Which of 15 crystals that contain indium has a maximum zone-centre phonon frequency without LO shift of 608 cm⁻¹, within 20 cm⁻¹? We calculate the maximum zone-centre phonon frequency without LO shift candidate by candidate with PET-OMat-S in UPET 0.3.1.

Before the search starts, we list the bulk modulus of each candidate from earlier calculations.

| candidate | bulk modulus (GPa) |
|---|---|
| Sc2AlInN4 (Cmmm) | 193 |
| Sc2Ga3InN6 (Pm) | 188 |
| InTlAsCl (Fmmm) | 21 |
| InAgSe2 (P3m1) | 41 |
| InAu2Sb3 (Imm2) | 55 |
| In4CdP4S (R3m) | 57 |
| ZnInAsSe (R3m) | 50 |
| In4SbAs2P (R3m) | 45 |
| Al2In5Sb2P5 (R3m) | 54 |
| Sc4In3N7 (Cm) | 180 |
| AlIn2AsN2 (Pm) | 85 |
| InAgO2 (R-3m) | 106 |
| InNi2Sb (Pmma) | 104 |
| GaInAsP (Pmm2) | 59 |
| In2Ir (antifluorite) | 101 |

For crystals that contain indium, earlier results link a higher bulk modulus with a higher maximum zone-centre phonon frequency without LO shift in most cases. The next choice relies on this.

For ZnInAsSe, the first candidate, we obtain a maximum zone-centre phonon frequency without LO shift of 219 cm⁻¹. Since the result is too low, we go to a higher bulk modulus: Sc4In3N7, at 180 GPa, gives 562 cm⁻¹. Too low. Next comes Sc2AlInN4, with a higher bulk modulus of 193 GPa. We obtain 643 cm⁻¹. The last two results define a line that meets the target at a bulk modulus of roughly 187 GPa. We choose Sc2Ga3InN6, with 188 GPa, and get 617 cm⁻¹. This crystal is the one the search looks for, and the search ends after four runs.